Problem: determine the biaxial strain in its plane that gives MoSe2 (single layer) a minimum direct gap of 1.44 eV ± 0.01 eV. Method: r2SCAN, as run in GPAW 26.7.0. The setting can take only the values 0, +0.75, +1.5 and +2.25 %, and each run uses one of these.

The first run, at 0 %, gives 1.51 eV. An extreme setting was used first, and the value it produced is above the target. Because no setting lies further out, the search proceeds inward to +0.75 %, which gives 1.44 eV. The target is reached within the tolerance after two runs, and the search ends here.